Search among crystals of three elements for a wanted density

Calculations with r2SCAN+rVV10 in VASP were run one candidate at a time to find which of 15 crystals of three elements had a density of 6.99 g/cm³, within 0.20 g/cm³. The table below gives the mean atomic mass of every candidate, which was known beforehand.

<table>
<tr><th>candidate</th><th>mean atomic mass (u)</th></tr>
<tr><td>SnBiBr (P3m1)</td><td>136</td></tr>
<tr><td>BiSbSe3 (R3m)</td><td>114</td></tr>
<tr><td>Ga2SiTe (P3m1)</td><td>74</td></tr>
<tr><td>AlHO2 (Pmn2_1)</td><td>15</td></tr>
<tr><td>NiH2O2 (P-3m1)</td><td>19</td></tr>
<tr><td>NaScO2 (R-3m)</td><td>25</td></tr>
<tr><td>In2BiSb (P4mm)</td><td>140</td></tr>
<tr><td>WTeSe (P-6m2)</td><td>130</td></tr>
<tr><td>FePSe3 (R-3)</td><td>65</td></tr>
<tr><td>HfGe3O8 (Cmmm)</td><td>44</td></tr>
<tr><td>PbBi2Te4 (R-3m)</td><td>162</td></tr>
<tr><td>InH2N (P3m1)</td><td>33</td></tr>
<tr><td>W2Se3S (Cm)</td><td>106</td></tr>
<tr><td>NaMgAs (P4/nmm)</td><td>41</td></tr>
<tr><td>Hf2Se3S (P3m1)</td><td>104</td></tr>
</table>

Earlier results for crystals of three elements showed that those with a higher mean atomic mass mostly had a higher density, and this guided the choice of candidates. The first candidate was NaScO2, whose density came out at 3.60 g/cm³. With the result too low, we chose W2Se3S, whose mean atomic mass of 106 u was higher. Its calculation gave 8.77 g/cm³. A linear estimate based on the last two results gave a mean atomic mass of about 78 u. Ga2SiTe, with 74 u, came nearest of the candidates left and gave 4.81 g/cm³. Drawing a straight line through the last two results gave a mean atomic mass of about 92 u for the target. We chose Hf2Se3S, whose mean atomic mass of 104 u was nearest among those left, and obtained 7.09 g/cm³. That result matched 6.99 g/cm³ within the tolerance, so the search stopped after four runs.